The aim here is to find the share of Si replaced by Ge that gives Si3N4 (P6_3/m) a density of 5.222 g/cm³ within 0.100 g/cm³. All calculations were done with PBEsol in Quantum ESPRESSO. Only 0, 16.7, 66.7, 83.3 and 100 % can be used as settings.

At 0 %, the first calculation yields 3.176 g/cm³. The value from the first run, taken at an end of the range, was too low. The settings left to try all lie on the same side of it. Of these, 66.7 % is next, with a result of 4.642 g/cm³. A straight line through the last two runs reaches the target at about 93 %. The nearest available setting is 100 %, which gives 5.247 g/cm³. The value is within the tolerance, so the search was complete after three runs.